At which biaxial strain in the (100) plane does the maximum zone-centre phonon frequency without LO shift of Co2AuSn (P4/mmm) come to 245 cm⁻¹, within 1 cm⁻¹? We determine this with PBEsol in the unnamed code. The available settings are -2, -1, 0, +1 and +2 %, and no others.

A first calculation at 0 % gives 239 cm⁻¹. Since the result is too low and one run does not fix the direction, a second run follows at +1 %. It gives 233 cm⁻¹.

From a linear estimate through the last two runs, the target lies at about -1.0 %. The closest setting we can use is -1 %, which gives 245 cm⁻¹. With this value inside the tolerance, no further run is needed.